For Hf2GeSnO8 (Immm), the biaxial strain in the (100) plane is varied until the mean nearest-neighbour distance equals 1.969 Å within 0.001 Å. Each run is a PET-OMAD-S+D3(BJ) calculation in UPET. The set of permitted settings is -0.5, 0, +0.5 and +1 %. Runs outside this set are not possible.

At 0 %, the first result is 1.962 Å. The current value is too low. Since stretching a crystal usually moves its atoms apart, the next run uses +1 %. It gives 1.971 Å. Since the target falls between the values at 0 % and +1 %, +0.5 % is chosen next. Result: 1.966 Å. The results for the adjacent settings +0.5 % and +1 % enclose 1.969 Å, yet each lies outside the tolerance. The closest result belongs to +1 % and amounts to 1.971 Å. Joining the two results by a straight line gives an estimate of about +0.80 % for the target.